This protocol describes a search for the biaxial strain in the (001) plane at which the band gap of NbSbO5 (Cc) equals 3.902 eV within 0.010 eV. All runs use HSE06@PBE in GPAW. Before these calculations, all structures were relaxed with PBE. The runs can only be carried out at the following settings: -2.4, -1.6, -0.8 and 0 %.

We begin with 0 %, which yields 3.776 eV.

The first run used a setting at one end of the available range, and its result came out too low. Only settings on one side are left to try, so the next run uses -1.6 %. It gives 3.909 eV.

This lies within the tolerance around the target of 3.902 eV, so the search ends after two runs.